Which of 11 single layers has an ionisation energy of 5.301 eV, within 0.030 eV? I calculate the ionisation energy with LDA in CP2K, one candidate at a time. I took the structures from an earlier relaxation with PBE+D3(BJ).

For each candidate, the band gap from earlier calculations is:

\begin{tabular}{lr}
\hline
candidate & band gap (eV) \\
\hline
CrGeTe3 & 0.3 \\
ZnGa2S4 & 0.9 \\
NiI2 & 0.1 \\
As2S3 & 2.0 \\
BiSbTe2S & 0.8 \\
YCl3 & 4.8 \\
Sb2Se3 & 0.7 \\
In3TeSeS & 1.4 \\
MoSe2 & 1.6 \\
Bi3SbTe6 & 0.9 \\
SnO & 2.9 \\
\hline
\end{tabular}

In earlier results for single layers, the ionisation energy was mostly higher when the band gap was larger. This guides the search.

1. First I calculate In3TeSeS and get 5.951 eV.
2. Above the target. A crystal with a smaller band gap comes next, Sb2Se3 with 0.7 eV, giving 5.307 eV.

That matches the target of 5.301 eV within the tolerance, and I stop after two runs.